Locating a crystal with a chosen density among crystals that contain magnesium

We searched 9 crystals that contain magnesium for a density of 5.37 g/cm³ (within 0.10 g/cm³). The density of each candidate was computed in turn with PBE in VASP.

Below, the candidates are listed together with their known mean atomic mass.

| candidate | structure | mean atomic mass (u) |
|---|---|---|
| DyMgF | Cm | 69 |
| Mg3O | P6_3/mmc | 22 |
| MgSe | Pm-3m | 52 |
| MgZn3O4 | Pm-3m | 36 |
| Mg3Sn3N | P6_3/mcm | 63 |
| CaMg2Bi2 | P-3m1 | 101 |
| KMgPd3 | P4/mmm | 77 |
| Mg2Si3N | P6_3/mmc | 24 |
| MgAlPS4 | I-4 | 30 |

We are guided by earlier results for crystals that contain magnesium, in which a higher mean atomic mass mostly came with a higher density.

For CaMg2Bi2, the first candidate, we obtain 5.48 g/cm³. Being above the target, this calls for a candidate with a lower mean atomic mass. KMgPd3, at 77 u, gives 5.58 g/cm³. The result for KMgPd3 moved away from the target, against the rule of thumb, so the mean atomic mass is not all that matters here. We continue the search. To bring the result down, we pick a crystal with a lower mean atomic mass, namely DyMgF (69 u), and obtain 5.44 g/cm³. The result falls within the tolerance, so this is the crystal the search was after.